For TiO2 (rutile), we search for the biaxial strain in the (100) plane that brings the strain normal to the plane to 1.7 % within 0.2 %. Each run is a PET-OMat-S calculation in UPET. For this question the available settings are -1.5, -0.75, +0.75 and +1.5 %. Intermediate values cannot be run.

Our starting point is -0.75 %, which gives 0.9 %. The result so far is too low, and a crystal that is stretched in a plane usually gets thinner across it. On that basis the search continues with -1.5 %, which returns 1.7 %. The result lies within the tolerance, which completes the search after two runs.